**Maximum zone-centre phonon frequency without LO shift among crystals that contain caesium**

Using PET-OMat-S in UPET 0.3.1, the maximum zone-centre phonon frequency without LO shift of 12 crystals that contain caesium is calculated one candidate at a time until one lies within 30 cm⁻¹ of 533 cm⁻¹. The table below lists the mean nearest-neighbour distance of each candidate from earlier calculations.

```
candidate           structure  mean nearest-neighbour distance (Å)
CsSnI2Cl                 Pmmm                                3.237
Cs3NbAl2Si3             P-62m                                3.005
CsCu2Br3                 Cmcm                                2.693
Cs2Rb2PCl                R-3m                                3.476
CsNa2P                Heusler                                3.311
CsClO4                  F-43m                                1.791
Cs2Pb2BrCl5              Cmmm                                3.062
CsYBr2Cl2                 R3m                                2.923
CsBaI3       cubic perovskite                                3.677
CsVCuN2                 P-4m2                                2.219
Cs3NaH4                  Pmmm                                2.919
Cs4NbBiBr12              R-3m                                2.937
```

Earlier results for crystals that contain caesium show that those with a larger mean nearest-neighbour distance mostly have a lower maximum zone-centre phonon frequency without LO shift. This trend guides the choice of candidates.

A first calculation for CsCu2Br3 gives 170 cm⁻¹. Below the target, the search moves to a smaller mean nearest-neighbour distance and takes CsVCuN2 (2.219 Å). This gives 520 cm⁻¹. The crystal matches the target value 533 cm⁻¹ within the tolerance, which ends the search.